Goal: a strain normal to the plane of 0.64 % (within 0.10 %) for AlGaIn2P4 (P-4m2), to be reached by adjusting the biaxial strain in the (001) plane. All runs used GFN1-xTB in tblite 0.8.0. Settings available for the runs: -1, -0.5, +0.5 and +1 %. Nothing in between could be run.

Run 1 was made at +0.5 % and gave -0.59 %. Since the value was too low and a crystal that is stretched in a plane usually gets thinner across it, the setting was moved to -0.5 %. That run gave 0.58 %. That met the target within the tolerance. The search was closed after two runs.